### Setting the Fermi velocity of HfNbN2 (P-6m2) through the biaxial strain in the (0001) plane

Using PBE in Quantum ESPRESSO 7.5, I looked for the biaxial strain in the (0001) plane that brings the Fermi velocity of HfNbN2 (P-6m2) to 4.302 ×10⁵ m/s, to within 0.010 ×10⁵ m/s. I should say that runs are possible at 0, +0.5, +1 and +1.5 % and at nothing in between.

I started at +1 %, which gave 4.342 ×10⁵ m/s. This is above the target, but a single run doesn't show which way to move. A second run at 0 % gave 4.511 ×10⁵ m/s. This was the wrong direction. Trying +1.5 % on the other side instead gave 4.268 ×10⁵ m/s. The two neighbouring settings +1 % and +1.5 % give results on either side of 4.302 ×10⁵ m/s, and neither is within the tolerance. The better of them is +1.5 %, with 4.268 ×10⁵ m/s. A straight line between the two results meets the target at about +1.27 %, which falls between the available settings.